The task is to find which of 11 films with (110) faces has a maximum atomic spin moment of 0.75 μB, within 0.09 μB. The maximum atomic spin moment is calculated for one candidate at a time with LDA in FLEUR MaX-R8.1. The crystal structures were relaxed beforehand with a different method, PBEsol.

Values of the density of states near the Fermi level, known from earlier calculations, are available for every candidate:

| candidate | crystal structure | film | DOS within 0.2 eV of the Fermi level (states/eV per atom) |
|---|---|---|---|
| Fe5Ru2(110) | – | 14 Å, Ru at the surface | 1.172 |
| AlCo2Ru(110) | – | 8 Å, Ru at the surface | 1.335 |
| MnZn(110) | CsCl type | 8.3 Å | 1.009 |
| CoPt2Mo(110) | – | 8 Å, Mo at the surface | 1.073 |
| NiPt(110) | P4/mmm | 3.8 Å | 1.826 |
| GdYN2(110) | P4/mmm | 9.8 Å | 0.017 |
| CoNiPt2(110) | – | 8 Å, Ni at the surface | 1.438 |
| Fe2CoNi(110) | P4/mmm | 8.1 Å | 0.942 |
| Co5Pd2(110) | – | 9 Å, Pd at the surface | 1.172 |
| AlCoAgIr(110) | – | 8 Å, Ag at the surface | 1.082 |
| AlFe(110) | CsCl type | 6.0 Å | 1.311 |

Earlier results for films with (110) faces show that those with a higher density of states near the Fermi level mostly have a smaller maximum atomic spin moment. The search uses this to choose the next candidate.

1. The first candidate is Co5Pd2(110), with a maximum atomic spin moment of 1.73 μB.
2. The result lies above the target. Next is CoNiPt2(110), whose density of states near the Fermi level of 1.438 states/eV per atom is higher, and the calculation gives 1.85 μB.
3. Against expectation, CoNiPt2(110) moves the result away from the target. Since density of states near the Fermi level does not account for everything, the search proceeds. To lower the result, the search moves to a higher density of states near the Fermi level, choosing NiPt(110) (1.826 states/eV per atom). Its result is 0.67 μB.

The search ends with NiPt(110), whose result of 0.67 μB meets the target.